The question for this part of the work was at what pressure the density of Al2Sn (Immm) comes to 4.889 g/cm³, within 0.010 g/cm³. We answered it with PBE calculations in VASP. Our runs are restricted to 0, 1, 2, 3 and 4 GPa, which means any answer must come from among these points.

The first run, at 0 GPa, gave 4.595 g/cm³.

The value obtained so far was too low, and since pressure raises the density, the search moved to 2 GPa, which gave 4.752 g/cm³.

The last two runs, joined by a straight line, point to about 3.7 GPa. At 4 GPa, the nearest setting we could use, the calculation gave 4.895 g/cm³.

This lies within the tolerance, so the search ended here after three runs.

To close this part of the report, the table below sets out each run in the order in which it was made.

```
pressure (GPa)  density (g/cm³)
0                         4.595
2                         4.752
4                         4.895
```